## Biaxial strain in the (001) plane as a means to set the static permittivity of PtP2 (Pa-3)

At which biaxial strain in the (001) plane does the static permittivity of PtP2 (Pa-3) come to 22.1, within 0.1? This is answered with PBEsol in VASP. Runs are available only at -1.5, 0, +1.5 and +3 %.

The search starts at −1.5 %. This gives 21.6. The opening run used the extreme setting at one end. Its result was too low. So the search moves inward to +1.5 %. This gives 22.9. By a linear estimate from the last two runs, the target lies at about −0.3 %. The next run is at 0 %, the closest setting. It gives 22.1. With this, the target is reached. Three runs were needed in total.